### Matching a target energy above the bulk within sheets that contain tellurium

Among 12 sheets that contain tellurium, we look for one with an energy above the bulk of 0.45 J/m² within 0.01 J/m², calculating candidates one at a time with rev-vdW-DF2 in VASP 6.6.1. Values of layer spacing for all candidates, taken from earlier calculations, are as follows.

```json
[
  {"candidate": "Mo4Te2SeS5", "form": "2 layers", "layer spacing (Å)": 6.630},
  {"candidate": "CdSnTeSe", "form": "3 layers", "layer spacing (Å)": 8.125},
  {"candidate": "Sc2Te2S", "form": "2 layers", "layer spacing (Å)": 9.844},
  {"candidate": "HfSnTe2Se2", "form": "2 layers", "layer spacing (Å)": 6.542},
  {"candidate": "CoTe2", "form": "4 layers", "layer spacing (Å)": 5.535},
  {"candidate": "Mn2P2Te3S3", "form": "2 layers", "layer spacing (Å)": 6.696},
  {"candidate": "GeTeSe", "form": "3 layers", "layer spacing (Å)": 6.399},
  {"candidate": "NbWTe2S2", "form": "2 layers", "layer spacing (Å)": 6.403},
  {"candidate": "Sb4Te4SeS", "form": "2 layers", "layer spacing (Å)": 9.922},
  {"candidate": "In2Te3", "form": "2 layers", "layer spacing (Å)": 9.494},
  {"candidate": "HfVTe4", "form": "2 layers", "layer spacing (Å)": 6.626},
  {"candidate": "Ga4TeSeS2", "form": "2 layers", "layer spacing (Å)": 8.024}
]
```

Since earlier results for sheets that contain tellurium show that a larger layer spacing mostly goes with a lower energy above the bulk, the choice follows this trend.

The first candidate, CoTe2, gives 0.71 J/m². This is too high, so a crystal with a larger layer spacing follows: In2Te3 (9.494 Å), which gives 0.41 J/m². The value falls short of the target, so CdSnTeSe, with a smaller layer spacing of 8.125 Å, comes next and gives 0.33 J/m². Contrary to the rule of thumb, the result moved away from the target with CdSnTeSe. Factors other than the layer spacing play a role, and we go on. A smaller layer spacing should raise the result, so HfSnTe2Se2 (6.542 Å) is calculated next, giving 0.30 J/m². Against the rule of thumb, HfSnTe2Se2 moved the result away from the target. The layer spacing is evidently not the only factor, and the search goes on. Since the result is too low, we turn to a smaller layer spacing and take GeTeSe (6.399 Å). It gives 0.44 J/m². The search therefore ends here, with this crystal as the one sought.